We looked for a magnetocrystalline anisotropy energy of -0.651 meV/atom, within 0.001 meV/atom, among 8 crystals of space group P4/mmm. One candidate at a time was calculated with r2SCAN in the unnamed code. For each candidate, the orbital moment of the most magnetic element has been calculated previously. The values are collected below.

```json
[
  {"candidate": "Mn4Co3Pd", "orbital moment of the most magnetic element (μB)": 0.0069},
  {"candidate": "FeNiPd2", "orbital moment of the most magnetic element (μB)": 0.0545},
  {"candidate": "Sc2AlCo", "orbital moment of the most magnetic element (μB)": 0.0439},
  {"candidate": "Mn4Co3Pt", "orbital moment of the most magnetic element (μB)": 0.0112},
  {"candidate": "CrPdPt2", "orbital moment of the most magnetic element (μB)": 0.0647},
  {"candidate": "Mn4Co3Ni", "orbital moment of the most magnetic element (μB)": 0.0072},
  {"candidate": "Sc2GaCo", "orbital moment of the most magnetic element (μB)": 0.0442},
  {"candidate": "Sc2InCo", "orbital moment of the most magnetic element (μB)": 0.0457}
]
```

Earlier results for crystals of space group P4/mmm show that those with a higher orbital moment of the most magnetic element mostly have a lower magnetocrystalline anisotropy energy. This trend guides the choice of candidates.

The first candidate was Sc2GaCo, with a magnetocrystalline anisotropy energy of 0.011 meV/atom. Since the value was above the target, we chose a crystal with a higher orbital moment of the most magnetic element. The choice was CrPdPt2, at 0.0647 μB, which gave -0.651 meV/atom. It is therefore the crystal that was looked for. The search required two runs.